Biaxial strain in the (10-10) plane required for a given mean nearest-neighbour distance in AlInCu2O4 (P-3m1)

Task: find the biaxial strain in the (10-10) plane at which AlInCu2O4 (P-3m1) has a mean nearest-neighbour distance of 1.869 Å (tolerance 0.003 Å). Calculations are run with PBEsol in Quantum ESPRESSO. No settings other than -1.5, 0, +1.5 and +3 % can be run.

The first run is made at +1.5 %. Result: 1.906 Å.

Because stretching a crystal usually moves its atoms apart, and the value obtained so far is too high, the search was moved to -1.5 %. This run gave 1.870 Å. This meets the target of 1.869 Å within the tolerance. No further runs were made.